For Ba2SrTi3O9 (Cmmm), the minimum direct gap depends on the pressure. Using PBE in VASP, we search for the pressure that gives 2.00 eV, within 0.01 eV. Consider only 0, 4, 8, 12 and 16 GPa, since runs at any other setting are not possible here.

The run at 4 GPa returns 1.96 eV. The first value lies below the target. A second run at 0 GPa is needed to find the direction, and it yields 1.92 eV. From the last two runs, a linear estimate gives 8.0 GPa. The run at the nearest setting, 8 GPa, yields 1.98 eV. Drawing a straight line through the last two results puts the target near 10.7 GPa. The closest setting available is 12 GPa. It gives 2.00 eV. This lies within the tolerance, and the search ends.